Finding the share of Zn replaced by Mg that gives ZnO (rock salt) the volume per atom we want

Suppose we want the volume per atom of ZnO (rock salt) to be 10.197 Å³, give or take 0.030 Å³. What share of Zn replaced by Mg is needed? Calculations with PBE, using VASP 6.6.1, will tell us. Runs are possible at 0, 25, 50, 75 and 100 %, and at no other settings in between or beyond these.

Starting at 75 %, we obtain 9.750 Å³. We are below the target, and we cannot tell from one result which way to go. A run at 25 % gives 10.066 Å³.

A straight line through the last two runs reaches the target at about 4 %. The nearest setting available is 0 %, which gives 10.208 Å³. This is within the tolerance, so the search ends here.